Using rev-vdW-DF2 in CP2K, we calculate the maximum zone-centre phonon frequency without LO shift of 11 crystals of space group P-6m2 one by one until one reaches 439 cm⁻¹ within 7 cm⁻¹.

For every candidate, we know the mean atomic mass in advance, as the table shows.

| candidate | mean atomic mass (u) |
|---|---|
| BaLiSb | 88.68 |
| MoSeS | 68.99 |
| Ca3Te2Se | 75.73 |
| NbMoS4 | 52.85 |
| SrAlGe | 62.41 |
| BaLiAs | 73.06 |
| MoSnS4 | 57.15 |
| BaLiP | 58.41 |
| BaLiBi | 117.75 |
| SiSnC2 | 42.70 |
| TaPbSe2 | 136.52 |

The search draws on earlier results for crystals of space group P-6m2, in which the maximum zone-centre phonon frequency without LO shift is mostly lower where the mean atomic mass is higher. For MoSnS4, the first candidate, we obtain a maximum zone-centre phonon frequency without LO shift of 409 cm⁻¹. Too low. The next candidate, NbMoS4, has a lower mean atomic mass (52.85 u) and yields 436 cm⁻¹. That matches the target of 439 cm⁻¹, and the search stops after two runs.